The question was which of 11 crystals of space group R3 had a band gap of 3.813 eV, within 0.200 eV. The band gap was calculated with HSE03 in VASP 6.6.1, one candidate at a time. Before these calculations, the structures had been relaxed with a different method, PBE. Before the search, the mean atomic mass of every candidate was available. These values are listed in the table that follows.

```
candidate   mean atomic mass (u)
LuGa2InO6                     53
LiTa2AgO6                     57
MgZnSn2O6                     42
Fe2SnPbO6                     53
NaLiNb2Se6                    69
ScAlIn2O6                     40
MgZnGe2O6                     33
TiIn3O6                       49
MgZnSi2O6                     24
ScAl2InO6                     31
KLiTa2O6                      50
```

Previous results had indicated that, among crystals of space group R3, a higher mean atomic mass usually meant a smaller band gap, and candidates were chosen with this in view.

The search began with MgZnSn2O6, which gave 3.318 eV.

Since the result was too low, the search moved to ScAlIn2O6, a crystal with a lower mean atomic mass of 40 u. Its value was 3.851 eV.

It was thus the crystal that had been looked for, with a result matching the target of 3.813 eV.